The question considered here is the share of Ni replaced by Rh at which AlNi (CsCl type) attains a density of 6.028 g/cm³, with a tolerance of 0.100 g/cm³. Calculations with PBEsol, carried out in VASP 6.6.1, are used to answer it. Calculations are available only at 0, 25, 50, 75 and 100 %.

Starting at 75 %, the calculation gives 7.663 g/cm³.

The value is too high, and one run alone does not indicate the direction of change. A second run at 100 % is therefore made, giving 8.215 g/cm³.

A straight line through the last two runs reaches the target at about 1 %. The nearest available setting lies at 0 %, where the result is 6.067 g/cm³.

With this result inside the tolerance, the search is complete after three runs.

The runs described above are listed below in the order in which they were carried out.

```
share replaced (%),density (g/cm³)
75,7.663
100,8.215
0,6.067
```